The question is at which biaxial strain in the (001) plane the volume per atom of Cr6InSi (Pm-3) reaches 12.615 Å³, to within 0.030 Å³. We answer it by calculation with PBEsol in VASP. It is worth stating the constraint explicitly: the only settings available for runs are -2, -1, 0, +1 and +2 %.

The first run, at −1 %, gives 12.108 Å³. The value so far is too low. Since stretching a crystal usually gives it more volume, the next setting should lie on the side this indicates, and so we take +1 %, which gives 12.447 Å³. The straight line through the two most recent results crosses the target close to +2.0 %. So we run at +2 %, the nearest setting, and get 12.621 Å³. That meets the tolerance, and we can stop after three runs.